### Which biaxial strain in the (001) plane gives Li2AlNiO4 (C2/m) the wanted in-plane stress

For Li2AlNiO4 (C2/m), we vary the biaxial strain in the (001) plane and calculate the in-plane stress with PBEsol in Quantum ESPRESSO until it meets 1.787 GPa, within 0.400 GPa. The available runs cover -1.5, -0.75, +0.75 and +1.5 % and no other settings.

At -1.5 %, the first calculation yields -3.974 GPa. The value so far is too low. Since more stretching needs more tensile stress, the search moves to -0.75 %, which gives -1.982 GPa. A straight line through the two latest results meets the target near +0.67 %, so the next run uses +0.75 % and returns 1.936 GPa. This lies within the tolerance of the target, so the search ends here.